Among 11 crystals of space group I-4m2, we look for one with a density of 4.805 g/cm³, to within 0.100 g/cm³. Each candidate is calculated in turn with PBEsol, using SIESTA 5.4.2. We already know the mean atomic mass of all candidates, as follows.

| candidate | mean atomic mass (u) |
|---|---|
| BaMgIn3 | 101.22 |
| SrCuPdGe2 | 80.57 |
| Si4Ge5Sn | 59.42 |
| Cd5SeS4 | 76.93 |
| LiZnInS2 | 50.25 |
| InGeBiS4 | 74.95 |
| BaMgGa3 | 74.16 |
| BaMgAl3 | 48.52 |
| SiPb | 117.64 |
| GeBiSbSe4 | 102.75 |
| Al2Ga2InP5 | 46.31 |

In earlier results for crystals of space group I-4m2, the mean atomic mass and the density mostly rise together: a higher mean atomic mass tends to come with a higher density. This informs which candidate we take.

The search begins with SiPb, whose density turns out to be 8.139 g/cm³. We are above the target, so we move to a lower mean atomic mass and take Si4Ge5Sn (59.42 u). The result is 4.276 g/cm³. The straight line through the two most recent results meets the target at a mean atomic mass near 67.39 u. So BaMgGa3 is next, at 74.16 u, and it gives 5.300 g/cm³. The search closes here without finding the crystal. From what we have computed, and from the rule that steered us, its mean atomic mass ought to lie between 59.42 u and 74.16 u. There is, however, no remaining candidate in that range. Of everything tried, BaMgGa3 came closest, with 5.300 g/cm³.